Finding the isotropic strain at which Ga2O3 (corundum) reaches a given energy above the undeformed crystal

Consider Ga2O3 (corundum). Calculations with PBE in the unnamed plane-wave code are used to find the isotropic strain at which its energy above the undeformed crystal equals 26 meV/atom, to within 2 meV/atom. In this exercise the calculations can be carried out only at the settings +0.75, +1.5, +2.25 and +3 %, so the answer must be chosen from among these values.

The first run, at +0.75 %, gives 3 meV/atom. So far the value is too low. Since the energy rises as the crystal is deformed further, the next setting should lie on the side that corrects this, and we therefore try +2.25 %, which gives 26 meV/atom. That is close enough to 26 meV/atom to meet the tolerance, and the search is therefore finished.